This section looks for a maximum zone-centre phonon frequency without LO shift of 333 cm⁻¹, to within 30 cm⁻¹, among 12 crystals of three elements. The maximum zone-centre phonon frequency without LO shift of each candidate is computed separately with PET-MAD-S 1.6 in UPET 0.3.1. The table below gives the known mean atomic mass of every candidate.

| candidate | structure | mean atomic mass (u) |
|---|---|---|
| SiGeSn2 | P3m1 | 85 |
| Nb3Ga3N8 | Pm | 43 |
| GeSiC2 | P3m1 | 31 |
| Ta4V3C7 | R-3m | 69 |
| Hf2GaC | R-3m | 110 |
| ZrHfCu | I4mm | 111 |
| Sn2SN2 | P6_3/mmc | 59 |
| Pb3SeS2 | P-3m1 | 127 |
| Hf2SiC | Pmmn | 99 |
| Si12Ge3Sn | R3m | 42 |
| Ta2AlCu | Pmmm | 113 |
| Si5Ge2Sn5 | Pmm2 | 73 |

Earlier results for crystals of three elements show that those with a higher mean atomic mass mostly have a lower maximum zone-centre phonon frequency without LO shift. This trend guides the choice of candidates.

The first candidate is Hf2GaC, with a maximum zone-centre phonon frequency without LO shift of 595 cm⁻¹. Being above the target, this calls for a higher mean atomic mass. Pb3SeS2, at 127 u, gives 224 cm⁻¹. A straight line through the last two results puts the target at a mean atomic mass of about 122 u. Of the remaining candidates, Ta2AlCu comes nearest (113 u) and gives 349 cm⁻¹. This crystal satisfies the tolerance and is the one looked for, and the search concludes after three runs.